The aim is to find the pressure at which AlPt (P2_13) has a linear thermal expansion coefficient at 300 K of 9.86 ×10⁻⁶/K, to within 0.08 ×10⁻⁶/K. The runs use PET-OMAD-S in UPET. The settings available for the runs are 0, 2.5, 5 and 7.5 GPa, and no others.

First setting: 7.5 GPa. Result: 8.80 ×10⁻⁶/K. The value from the first run, made at the extreme setting, is too low. With only one direction left, we take 2.5 GPa next. The result is 9.84 ×10⁻⁶/K. This is within the tolerance, so the search ends here.